### Finding the strain along [110] under uniaxial stress that gives Nb4N3 (I4/mmm) the density we want

Suppose we want the density of Nb4N3 (I4/mmm) to be 8.451 g/cm³, give or take 0.005 g/cm³. What strain along [110] under uniaxial stress is needed? Calculations with PBEsol, using VASP 6.6.1, will tell us. We are limited to a fixed set of settings here, namely -1.5, -0.75, 0, +0.75 and +1.5 %, so no other values can be chosen.

The first run, at +0.75 %, gives 8.402 g/cm³. With the value currently too low, we can use the fact that stretching a crystal usually lowers its density. This points us to -0.75 %, which gives 8.451 g/cm³. That falls within the tolerance, and the search is complete.